The pressure at which the mean nearest-neighbour distance of TiTa (P3m1) equals 2.900 Å within 0.002 Å is sought. Calculations are carried out with EAM in LAMMPS. The available settings are limited to 0, 1.5, 3 and 6 GPa, and no runs are possible at other values.

A first calculation at 0 GPa yields 2.904 Å. The next setting is 3 GPa, since the value so far is too high and pressure usually brings the atoms closer together. The run with 3 GPa returns 2.883 Å. The target lies between the results at 0 GPa and 3 GPa, so the next run is made at 1.5 GPa, between these two settings. It gives 2.893 Å. Neither 0 GPa nor 1.5 GPa gives a result within the tolerance, although the target of 2.900 Å lies between their results and no setting exists between them. The nearest result is 2.904 Å, obtained for 0 GPa. By straight-line interpolation, the target would be reached at about 0.5 GPa.